## Searching crystals of space group R3m for a wanted band gap

The task: among 11 crystals of space group R3m, find a crystal with a band gap of 3.579 eV, within 0.200 eV. Quantum ESPRESSO with HSE06 calculates one candidate after another. The crystal structures come from an earlier relaxation with PBEsol. For every candidate, we already know the mean atomic mass, listed here:

\begin{tabular}{lr}
\hline
candidate & mean atomic mass (u) \\
\hline
AlBP2 & 24.9 \\
CaTiO3 & 27.2 \\
AgCNO & 37.5 \\
KPCO & 24.5 \\
NaCNO & 16.3 \\
Al2PN & 24.7 \\
RbIO3 & 52.1 \\
SrTiO3 & 36.7 \\
LiCNO & 12.2 \\
Rb2IBrO6 & 47.4 \\
KCNO & 20.3 \\
\hline
\end{tabular}

To choose among the candidates, the search uses what earlier results show for crystals of space group R3m, namely that a higher mean atomic mass mostly comes with a smaller band gap.

1. A first calculation for NaCNO yields 5.876 eV.
2. A higher mean atomic mass should bring the value down, so we try CaTiO3 (27.2 u) and find 3.878 eV.
3. Since the value is too high, we choose AgCNO, with a higher mean atomic mass of 37.5 u. The calculation gives 3.181 eV.
4. Since the value is too low, we choose SrTiO3, with a lower mean atomic mass of 36.7 u. The calculation gives 3.431 eV.

The crystal thus fulfils the condition, and the search ends after four runs.